The question was at which biaxial strain in the (001) plane the volume per atom of Pt2Mo (Immm) reaches 15.073 Å³, within 0.040 Å³. It was answered by calculations with PET-OMAD-S in UPET 0.3.1. No runs can be made at settings other than -1.2, 0, +1.2 and +2.4 %.

A value of 14.637 Å³ was obtained from the first run, at -1.2 %. So far the value is too low. The next setting, +1.2 %, was picked on the side indicated by the fact that stretching a crystal usually gives it more volume, and it gave 15.099 Å³.

This agrees with the target of 15.073 Å³ within the tolerance. In total, two runs were made. An interpolation between the runs places exactly 15.073 Å³ at about +1.06 %.